The question is which biaxial strain in the (0001) plane gives AlGa4InP6 (R3) an in-plane stress of 1.6 GPa, to within 0.3 GPa, and it is answered by MACE-MPA-0 calculations in MACE. Here the available settings are -2, -1, +1 and +2 %, and results exist for no others.

Starting at -2 %, the result is -3.6 GPa.

As the value we have is too low, we use the fact that more stretching needs more tensile stress to decide where to go next. This points to +1 %, for which the calculation gives 1.6 GPa.

With this result inside the tolerance, the search is finished.